The question addressed here is which of 15 crystals that contain carbon has a formation energy of -0.882 eV/atom, within 0.100 eV/atom. The formation energy is calculated with PBEsol in VASP 6.6.1 for one candidate at a time.

Previous calculations supply the volume per atom of all candidates considered here, which are listed in the following table.

| candidate | structure | volume per atom (Å³) |
|---|---|---|
| CsRb3Pd2C4 | Cm | 26.496 |
| Ta2W3MoC6 | Cm | 10.615 |
| Si7Sn3C2 | P3m1 | 20.939 |
| Ga2Au2C3 | R3m | 13.897 |
| BaCaC2O6 | R-3m | 13.870 |
| MgZn3C4N8 | C2 | 13.248 |
| Zr2Hf2CN3 | P-3m1 | 11.805 |
| La6ZnGeC2 | P4/mmm | 26.392 |
| Nb3CN | R3m | 12.454 |
| Ca3Hf3Cd2C2 | P-4m2 | 20.627 |
| ZrTa3C4 | Cmmm | 11.341 |
| NbCrCN | P4/mmm | 9.908 |
| TaNb3C4 | Imm2 | 11.337 |
| ScGaCuC2 | P-4m2 | 13.048 |
| Li6SeC | R-3m | 11.546 |

Previous results for crystals that contain carbon suggest a common trend: where the volume per atom is larger, the formation energy is mostly higher as well, and the search draws on this.

1. For the first candidate, Zr2Hf2CN3, the result is -1.657 eV/atom.
2. Since this is too low, a crystal with a larger volume per atom is taken next: Ga2Au2C3, with a volume per atom of 13.897 Å³, which gives 1.098 eV/atom.
3. A straight line through the last two results puts the target at a volume per atom of about 12.393 Å³. Among the remaining candidates, Nb3CN comes nearest, with 12.454 Å³, and it gives -0.838 eV/atom.

This crystal is therefore the one that was sought, and the search ends here.